Calculations with rev-vdW-DF2 in VASP are used to answer one question: at which pressure does Ge4Se3S (Pm) reach a lattice parameter a of 4.062 Å, within 0.020 Å? Only a fixed set of settings can be run: 0, 2, 4, 6 and 8 GPa.

The search begins at 4 GPa, and this run gives 4.143 Å.

Here the result is too high. Since pressure usually shortens the lattice parameters, we can tell where to look rather than guess. The next run uses 6 GPa, and it yields 4.071 Å. That is close enough to 4.062 Å, and we can stop here.